**Locating the pressure at which ZnAg6Sn (Pmm2) reaches a target volume per atom**

This section determines the pressure that gives ZnAg6Sn (Pmm2) a volume per atom of 16.9 Å³, within 0.1 Å³, from r2SCAN calculations in VASP. The available settings are limited to 0, 2.5, 5 and 10 GPa.

Our starting point is 0 GPa, with a result of 17.7 Å³. The current value is too high. Since pressure lowers the volume per atom, the next run uses 2.5 GPa and gives 17.3 Å³. From a straight line through the two most recent runs, the target lies at roughly 5.0 GPa. At 5 GPa, the closest available setting, we find 16.9 Å³. This value is within the tolerance, which ends the search.